### Selecting among crystals that contain calcium a crystal with a chosen maximum zone-centre phonon frequency without LO shift

The task is to find, among 13 crystals that contain calcium, a crystal whose maximum zone-centre phonon frequency without LO shift is 261.35 cm⁻¹, allowing a deviation of 20.00 cm⁻¹. We calculate the candidates one after another with PBE in the unnamed plane-wave code.

The table below lists the volume per atom of each candidate, as known from earlier calculations.

| candidate | structure | volume per atom (Å³) |
|---|---|---|
| BaCa5 | C2/m | 45.280 |
| CaLaFe2O6 | Fm-3m | 11.147 |
| Ba3CaNb2O9 | P-3m1 | 15.050 |
| CaHfAl2O6 | P4/mmm | 9.965 |
| CaNbO3 | cubic perovskite | 13.007 |
| Ca2NbBiO6 | Amm2 | 21.770 |
| CaSn2PbO6 | P4/mmm | 13.707 |
| CaMnS2 | I4_1/amd | 20.111 |
| CaMgGe | half-Heusler | 26.122 |
| SrCaZr2O6 | Pmm2 | 14.588 |
| Ca2YInTe5 | P2_1 | 32.869 |
| Ca2TiSnO6 | P4/mmm | 12.576 |
| CaCuGeSe3 | P-6 | 23.995 |

For crystals that contain calcium, earlier results suggest a simple rule: where the volume per atom is larger, the maximum zone-centre phonon frequency without LO shift is mostly lower. We let this rule guide the search. Our starting candidate is Ca2NbBiO6, whose maximum zone-centre phonon frequency without LO shift is found to be 822.64 cm⁻¹. The result exceeds the target. Following the rule of thumb, we move to a larger volume per atom and calculate BaCa5, whose volume per atom is 45.280 Å³. The result is 140.25 cm⁻¹. Because this is too low, the next run is for CaMgGe, a crystal with a smaller volume per atom (26.122 Å³). It yields 217.69 cm⁻¹. The result falls short of the target. Following the rule of thumb, we move to a smaller volume per atom and calculate CaCuGeSe3, whose volume per atom is 23.995 Å³. The result is 251.65 cm⁻¹. Since the value lies within the tolerance, this is the crystal we set out to find. In total the search required four runs.